### Determination of the pressure at which In2PN (P3m1) attains a target lattice parameter c

The aim was to find the pressure for which the lattice parameter c of In2PN (P3m1) equals 6.3711 Å to within 0.0030 Å. To this end, PBEsol calculations were run with VASP. Calculations can be performed only at the following settings: 0, 1, 2 and 3 GPa.

Initially, 1 GPa was used, and 6.3512 Å was obtained. A value that is too low has been obtained up to this point. Since pressure usually shortens the lattice parameters, the setting 0 GPa is selected next, and the result is 6.3697 Å. The target is reached at 0 GPa, with 6.3697 Å. The search was thus completed after two runs.